## Screening crystals that contain oxygen for a prescribed effective hole mass

A crystal with an effective hole mass of 1.9 mₑ within 0.1 mₑ is sought among 12 crystals that contain oxygen. The calculations, performed one candidate at a time, employ PBE+U in VASP 6.6.1. Structural relaxation preceded the present calculations and was carried out with PBE.

Earlier calculations provide the minimum direct gap for every candidate, as summarised in the following table.

```
candidate   structure  minimum direct gap (eV)
Mg3Zn2O5         R-3m                     2.85
SrAl2SnO6        Imm2                     1.28
YFeO3            R-3c                     2.97
ScAlO3           R-3c                     3.94
Ta3SbO10         Pmm2                     1.62
Ti2N2O             Cc                     1.75
GeSn3O8          Pmmm                     0.54
Ba3HfTi2O9       P4mm                     2.44
ScCoO3           R-3c                     1.53
Hf3GeO8          Pmmm                     1.41
TiMn2SnO6          R3                     2.02
La2ScAlO6      P4/mmm                     2.94
```

Among crystals that contain oxygen, previous calculations indicate that a larger minimum direct gap generally accompanies a smaller effective hole mass, and the selection is made accordingly.

The first candidate is Mg3Zn2O5, with a calculated effective hole mass of 1.3 mₑ. This result is too low, so a crystal with a smaller minimum direct gap is chosen next: Hf3GeO8, with a minimum direct gap of 1.41 eV. It gives 2.1 mₑ. A linear estimate from the two most recent results suggests a minimum direct gap of approximately 1.77 eV. The nearest remaining candidate is Ti2N2O, with 1.75 eV, which yields 1.3 mₑ. The linear estimate based on the preceding two results gives a minimum direct gap of roughly 1.50 eV. We therefore calculate ScCoO3 (1.53 eV), the closest remaining candidate, and obtain 1.9 mₑ. Its result meets the target of 1.9 mₑ, so this is the crystal that was looked for.